Calculations with PBE in SIESTA serve to determine the shear strain between [110] and [001] at which SrCl2 (fluorite) reaches a mean nearest-neighbour distance of 3.0395 Å, within 0.0010 Å. Calculations can be carried out only at the following settings: 0, +0.75, +1.5 and +2.25 %.

At +1.5 %, the first run gives 3.0470 Å. The result lies above the target, but one run cannot tell which way to move. At +2.25 %, the second run gives 3.0398 Å. The search is complete, since this value is within the tolerance.